An elastic constant C12 of 33 GPa, within 3 GPa, is sought among 11 crystals of four elements. Candidates are calculated one after another with PET-OMat-S in UPET 0.3.1. Earlier calculations give the mean nearest-neighbour distance of each candidate. The table below lists them.

| candidate | structure | mean nearest-neighbour distance (Å) |
|---|---|---|
| Eu4HgSnS6 | P-3m1 | 2.910 |
| Zn3Hg5SeS7 | P3m1 | 2.484 |
| HfFe2PbO6 | R3 | 2.050 |
| NaTiIN | R3m | 2.466 |
| V2GaNiN | P4/mmm | 2.103 |
| ZnCd3Se3S | R3m | 2.512 |
| Si4Ge5Pb2C | P3m1 | 2.376 |
| SrTaSeO2 | P4/mmm | 2.335 |
| Mg3HgTe3S | P3m1 | 2.692 |
| Sc2AlInN4 | P3m1 | 2.040 |
| Mg3Cd3TeS5 | P3m1 | 2.526 |

Earlier results for crystals of four elements suggest a rule. A larger mean nearest-neighbour distance mostly comes with a lower elastic constant C12. Candidates were chosen with this in mind.

The search begins with HfFe2PbO6, which gives 121 GPa. This lies above the target. A larger mean nearest-neighbour distance is needed. Mg3HgTe3S has 2.692 Å and gives 30 GPa. This crystal is the one sought. The search needed two runs in total.